## Screening crystals that contain cobalt for a target density of states near the Fermi level

The task is to find, among 12 crystals that contain cobalt, a crystal with a density of states near the Fermi level of 0.448 states/eV per atom, within 0.040 states/eV per atom. Candidates are calculated one at a time with PBEsol in SIESTA. The calculations used structures previously relaxed with PBE. Each candidate is listed below with its mean atomic mass, which is already known.

| candidate | structure | mean atomic mass (u) |
|---|---|---|
| MnFeCoPt | Pmmm | 91.2 |
| CoNi2Pt | C2/m | 92.8 |
| La2CoSnO6 | Fm-3m | 55.1 |
| Al2CoNi | Cmcm | 42.9 |
| Co2Pd | CdI2 type | 74.8 |
| Co2RuSi6 | P-3m1 | 43.0 |
| CoNiPd | P3m1 | 74.7 |
| CoCuSi4 | R-3m | 39.1 |
| CoCuAuPt | Pmm2 | 128.6 |
| Ta4Co2WMo | P4/mmm | 140.2 |
| Al2CoCu | P4/mmm | 44.1 |
| MnFeCo2 | Immm | 57.2 |

Among crystals that contain cobalt, those with a higher mean atomic mass have mostly had a higher density of states near the Fermi level in earlier results, and the search uses this as a guide. The search starts with CoCuAuPt, which gives 0.922 states/eV per atom. With the result too high, the search turns to a lower mean atomic mass. Co2Pd, with 74.8 u, gives 0.885 states/eV per atom. Since the value exceeds the target, a crystal with a lower mean atomic mass is chosen next. This is CoCuSi4, at 39.1 u, which gives 0.275 states/eV per atom. A linear estimate based on the last two results points to a mean atomic mass of about 49.2 u, and Al2CoCu, the nearest remaining candidate at 44.1 u, yields 0.465 states/eV per atom. This matches the target within the tolerance, so this crystal is the one sought.